You wanted to know what strain along [100] under uniaxial stress brings the mean nearest-neighbour distance of CoNiSi4 (P4/mmm) to 2.298 Å, give or take 0.001 Å. I ran PET-OMAD-S calculations in UPET to find out. I should mention that I'm limited to -2.4, -1.6, -0.8 and 0 %, and runs at any other setting aren't possible.

To begin with I did a run at 0 % and got 2.301 Å.

So far the value had come out too high. As stretching a crystal usually moves its atoms apart, the sensible next step was -0.8 %, and that run gave 2.298 Å. That falls within the tolerance, so no further runs were needed.